The aim was to find the pressure that brings the change in volume per atom of SnTe (Pnma) to −3.87 %, within 0.40 %. I calculated it with r2SCAN+rVV10 in the unnamed code. My runs can be set up at 1, 2, 3 and 4 GPa and nowhere else.

At 2 GPa, the first run gives −6.59 %. That is too low, and one run does not show which way to go, so I made a second run at 4 GPa. It gives −11.06 %. Taking the last two runs and joining them by a straight line gives about 0.8 GPa for the target. Running 1 GPa, the closest available, gives −3.67 %. With this result the search is finished, after three runs in total.